# Search over pressure for a chosen mean nearest-neighbour distance of Ag (fcc)

PBE calculations in Quantum ESPRESSO are used to find the pressure at which Ag (fcc) has a mean nearest-neighbour distance of 2.911 Å, to within 0.003 Å. Calculations can be done at 0, 2.5, 5 and 7.5 GPa only.

The first run, at 0 GPa, gives 2.933 Å. Current value: too high. It is known that pressure usually brings the atoms closer together. This points to 2.5 GPa as the next setting, and it gives 2.909 Å. That lies close enough to the target of 2.911 Å, and the search stops here after two runs.